For La2Zr2O7 (Fd-3m), we search for the strain along [001] under uniaxial stress that brings the density to 5.81 g/cm³, allowing a deviation of 0.01 g/cm³. All runs use PBE in Quantum ESPRESSO. Only the following settings are available for runs: 0, +1.5, +3 and +4.5 %.

A first calculation at 0 % yields 5.93 g/cm³. Our current result is too high. We know that stretching a crystal usually lowers its density, and this tells us to move to +3 %. There the value is 5.85 g/cm³. If the value changes linearly, the target lies at about +4.5 %. So we take +4.5 %, the nearest setting, and find 5.81 g/cm³. We have reached the target of 5.81 g/cm³ within the tolerance, which ends the search.